Problem: find the biaxial strain in the (001) plane for which the mean nearest-neighbour distance of OsSe2 (Pa-3) equals 2.41 Å within a tolerance of 0.01 Å. Calculations use PBEsol in VASP 6.6.1. Consider only -3.6, -2.4, -1.2 and 0 %, since runs at any other setting are not possible here.

The run at -2.4 % returns 2.43 Å. With the value too high, the next setting is chosen on the side indicated by the fact that stretching a crystal usually moves its atoms apart. This is -3.6 %, and the result is 2.41 Å. The tolerance is satisfied, and the search is complete.